The question is at which pressure the mean nearest-neighbour distance of LaGa2Ni (Cmmm) reaches 2.580 Å, within 0.004 Å. Calculations with PBEsol in VASP answer it. We can run calculations at the following settings only: 0, 3, 6, 9 and 12 GPa.

The first setting tried is 0 GPa. The calculation gives 2.606 Å. At this point the value is too high. The relevant fact is that pressure usually brings the atoms closer together. This points to 6 GPa as the next setting. The run gives 2.560 Å. By a linear estimate, the target lies at about 3.4 GPa. We take the nearest available setting, 3 GPa. The result is 2.581 Å. This is within the tolerance of the target. The search stops here.